Goal: find, among 11 films that contain sodium, a crystal whose ionisation energy is 6.899 eV give or take 0.100 eV. Method: LDA, code: VASP, one crystal per run. The table below lists the mean nearest-neighbour distance of each candidate, taken from earlier calculations.

```
candidate        crystal structure                     film  mean nearest-neighbour distance (Å)
NaNbO3(11-20)                  R3c                   10.8 Å                               1.9536
NaAg2SbS4(100)               I-42m                    6.1 Å                               2.3837
NaLiNb2O6(0001)                  –   9 Å, Na at the surface                               1.9297
NaSnP(11-20)                P6_3mc                    3.8 Å                               2.5662
Na3AgO2(111)                     –  13 Å, Ag at the surface                               2.3246
Na2SO4(010)                   Fddd                    4.8 Å                               1.7105
Na2S(110)             antifluorite                   15.8 Å                               2.7285
Na2Te(111)            antifluorite                   16.4 Å                               3.0609
NaAlSi(100)                 P4/nmm                    8.1 Å                               2.6558
Na2O(111)                        –  13 Å, Na at the surface                               2.3314
Na4Br2O(001)                I4/mmm                    7.3 Å                               2.4587
```

A useful guide for films that contain sodium: in earlier results, a larger mean nearest-neighbour distance mostly came with a lower ionisation energy. We choose candidates with this in mind.

Our first calculation is for Na2S(110): 4.838 eV. The result is below the target. We move to a smaller mean nearest-neighbour distance and pick NaNbO3(11-20) (1.9536 Å), which gives 6.872 eV. That meets the target of 6.899 eV within the tolerance, and the search stops here.